For GaInAsP (R3m), a density of 5.048 g/cm³ is wanted, within 0.007 g/cm³. The biaxial strain in the (0001) plane that gives it is found from r2SCAN+D3(BJ) calculations in GPAW. Calculations can be carried out at -1, -0.5, 0, +0.5 and +1 %, and at no other settings.

The starting point is 0 %. There, 5.029 g/cm³ is found. −1 % is chosen next. The reason is that the current value is too low and stretching a crystal usually lowers its density. The run at −1 % gives 5.103 g/cm³.

One result at −1 % and one at 0 % enclose the target. So the next run is made at −0.5 %, giving 5.066 g/cm³. No setting meets the tolerance. The target of 5.048 g/cm³ lies between the results of −0.5 % and 0 %, which are neighbours among the available settings. Neither result is close enough. The nearest is obtained with −0.5 %, at 5.066 g/cm³. A straight line between the two results reaches the target at about −0.26 %.